I looked for the biaxial strain in the (0001) plane at which the volume per atom of Te (P3_121) comes to 32.68 Å³, within 0.05 Å³, using PBE+D3 in SIESTA 5.4.2. Settings other than -2.4, -1.6, -0.8 and 0 % cannot be run.

Run one, at 0 %: 33.73 Å³. The value so far is too high. Since stretching a crystal usually gives it more volume, the next run was -1.6 %, which gave 33.03 Å³. A straight line through the last two runs reaches the target at about -2.40 %. The nearest available setting is -2.4 %, which gives 32.68 Å³. The result is within the tolerance. The search is finished after three runs.